**Selecting from crystals that contain copper on the basis of maximum zone-centre phonon frequency without LO shift**

Among 16 crystals that contain copper, the aim is to find one with a maximum zone-centre phonon frequency without LO shift of 601 cm⁻¹, within 20 cm⁻¹, by calculating the maximum zone-centre phonon frequency without LO shift with PBE in VASP for one candidate after another. The following table gives the known mean atomic mass of each candidate.

| candidate | mean atomic mass (u) |
|---|---|
| AlInCu2O4 (P2/m) | 41.61 |
| CuAg3Sn4 (P-3m1) | 107.75 |
| Cu2PbO2 (I4_1/amd) | 73.26 |
| AlNiCu (P3m1) | 49.74 |
| ScCuS2 (P3m1) | 43.16 |
| TiCu2Ag (Heusler) | 70.71 |
| Al4CuRh (I422) | 45.73 |
| Co2Cu (CdI2 type) | 60.47 |
| Cu2SeO (P-4m2) | 55.52 |
| RbCuTe (P4/nmm) | 92.20 |
| Al2CoCu (Heusler) | 44.11 |
| NaLiCu2O4 (P-1) | 27.63 |
| CaCu2O2 (I4_1/amd) | 39.83 |
| CuScO2 (P6_3/mmc) | 35.12 |
| AlCuMo2 (P4/mmm) | 70.61 |
| InCuTe2 (P3m1) | 108.39 |

The choice is guided by earlier results for crystals that contain copper: in these, a higher mean atomic mass mostly comes with a lower maximum zone-centre phonon frequency without LO shift.

For InCuTe2, the first candidate, the result is 181 cm⁻¹. The value falls short, so the choice falls on a lower mean atomic mass: AlNiCu (49.74 u) yields 332 cm⁻¹. Since the result is too low, the next candidate has a lower mean atomic mass. This is NaLiCu2O4, at 27.63 u, and it gives 630 cm⁻¹. Taking a straight line through the last two results, a mean atomic mass of about 29.78 u should meet the target. This makes CuScO2, at 35.12 u, the next choice, and it gives 711 cm⁻¹. The result for CuScO2 went the wrong way, which shows that the mean atomic mass is not the only thing that counts. The search continues from here. Next, because the value is too high, comes Al4CuRh, whose mean atomic mass of 45.73 u is higher. Its result is 339 cm⁻¹. On a straight line through the two latest results, the target lies near a mean atomic mass of 38.26 u. Among the remaining candidates, CaCu2O2 (39.83 u) is closest and yields 601 cm⁻¹. The crystal thus meets the target within the tolerance, and the search ended.